Finding a target bulk modulus among crystals of space group Cmmm

Among 14 crystals of space group Cmmm, we look for one that reaches a bulk modulus of 178.83 GPa, within 5.00 GPa, calculating each candidate with PET-OMat-S in UPET.

We know the volume per atom of each candidate from earlier calculations, and the table shows these values.

```
candidate	volume per atom (Å³)
MnFe6Pt	12.1
HfSnO4	12.7
ZrHf2WN4	11.4
Al4Ni3Pt	12.7
HfW	18.4
TaAl2	16.2
ZrCoH2	8.8
Fe4Co3Pd	12.1
HfNi4AsP	12.7
Y2AlGaPt8	18.0
BaEuAl8	22.5
SiTeO4	11.2
Fe2CoSn3	17.8
SnPb3Te4	34.9
```

Among crystals of space group Cmmm, a larger volume per atom mostly goes with a lower bulk modulus, as earlier results show. The search uses this to choose its candidates.

The search starts with MnFe6Pt, whose bulk modulus comes out as 157.70 GPa.

The value falls short, so the search moves to a smaller volume per atom. SiTeO4, at 11.2 Å³, returns 180.65 GPa.

The crystal thus fulfils the condition, and the search ends after two runs.